**Search over biaxial strain in the (110) plane for a target in-plane stress of TiNbCo4 (F-43m)**

The question is which biaxial strain in the (110) plane brings the in-plane stress of TiNbCo4 (F-43m) to −6.087 GPa within 1.000 GPa. It is answered by runs with PET-MAD-S 1.6 in UPET. The available settings are limited to -3, -1.5, +1.5 and +3 %.

The search starts at +1.5 %. The result is 5.433 GPa.

So far the value is too high. It is known that more stretching needs more tensile stress. This points to −1.5 % as the next setting. The result is −6.092 GPa.

This is within the tolerance of the target. The search ends with two runs in total.